### Ga2AsP (R3m): setting the minimum direct gap by pressure

Using FLEUR with PBEsol, we look for the pressure at which the minimum direct gap of Ga2AsP (R3m) comes to 1.044 eV, to within 0.007 eV. Prior to these calculations, r2SCAN was used to relax the structures. Runs are possible only at 0, 0.5, 1, 1.5 and 2 GPa.

With 0 GPa as the starting point, the value is 0.932 eV.

With the first run at a limit of the range and its value too low, the remaining choices all lie on one side. The run at 1 GPa yields 1.011 eV.

By a linear estimate, the target lies at about 1.42 GPa. Running at the nearest setting, 1.5 GPa, yields 1.047 eV.

This falls within the tolerance, so the search for 1.044 eV ends with three runs.